We now ask which of 8 crystals of space group P4/mmm that contain rhenium has a transverse speed of sound of 1.503 km/s, within 0.100 km/s, calculating the transverse speed of sound for one candidate at a time with PET-OMat-S in UPET.

To steer the search we use the mean atomic mass, which is already known for every candidate, as shown in the table below.

\begin{tabular}{lr}
\hline
candidate & mean atomic mass (u) \\
\hline
Zn2AuRe & 128.49 \\
Re3MoO12 & 52.91 \\
ReW3 & 184.43 \\
ReMoO6 & 47.27 \\
GaHgRe2 & 160.68 \\
GaIrRe6 & 172.40 \\
NiPt2Re & 158.77 \\
Cr3Re & 85.55 \\
\hline
\end{tabular}

Since earlier results for crystals of space group P4/mmm that contain rhenium mostly pair a higher mean atomic mass with a lower transverse speed of sound, we can use the mean atomic mass to steer the search among these candidates. Our first choice is Cr3Re, for which we obtain 3.306 km/s. Since the result is too high, GaHgRe2 comes next. Its mean atomic mass of 160.68 u is higher. The calculation gives 1.442 km/s. For GaHgRe2 we obtain 1.442 km/s, which meets the target of 1.503 km/s, and we stop after two runs.